Search for the pressure at which Fe2Ni3Pt3 (Cmmm) reaches a given lattice parameter c

The search looks for the pressure that brings the lattice parameter c of Fe2Ni3Pt3 (Cmmm) to 3.617 Å within 0.005 Å, using MACE-MPA-0 calculations in MACE 0.3.16. Calculations can be run at 0, 5, 10, 15 and 20 GPa and at no other settings.

The search starts at 0 GPa with a result of 3.651 Å. The value is too high, and pressure usually shortens the lattice parameters. The next setting is therefore 5 GPa, with a result of 3.615 Å. That is close enough to 3.617 Å, and no further runs are made.